At which biaxial strain in the (0001) plane does the minimum direct gap of MgCdSn2O6 (R3) come to 1.989 eV, within 0.020 eV? This is answered with PBE in SIESTA 5.4.2. Before these calculations, the structures were relaxed with PBEsol. The available runs are limited to -2, -1, 0, +1 and +2 %.

The first setting is 0 %. It gives 1.832 eV.

This is below the target. A second run, at −2 %, is needed to find the direction. It gives 1.977 eV. This is within the tolerance. The search ends here.